**Selection of a crystal by effective electron mass from crystals of space group I-4m2**

Among 11 crystals of space group I-4m2, a crystal with an effective electron mass of 0.066 mₑ, within 0.010 mₑ, was sought by calculating the effective electron mass of one candidate after another with PBEsol in VASP 6.6.1.

For each candidate, the band gap had already been calculated. These values are as follows.

| candidate | band gap (eV) |
|---|---|
| Cd5Se4S | 0.55 |
| Mg5Se2S3 | 2.77 |
| LiZnInS2 | 1.38 |
| Mg3Hg2Te5 | 0.67 |
| HfSi2GeO8 | 1.61 |
| Mg3Se2S | 2.66 |
| Al2In2BN5 | 1.03 |
| MgZn2O3 | 1.37 |
| Sc5Al2InN8 | 2.33 |
| Al2InAs3 | 1.00 |
| Cd5S4O | 0.65 |

In earlier results for crystals of space group I-4m2, the band gap and the effective electron mass mostly rise together, and this relation guided which candidate came next.

The first candidate is Cd5S4O, whose effective electron mass comes out as 0.089 mₑ.

This is too high, so a crystal with a smaller band gap is taken next: Cd5Se4S, with a band gap of 0.55 eV. It gives 0.058 mₑ.

This crystal is therefore the one that was sought, and the search ended there.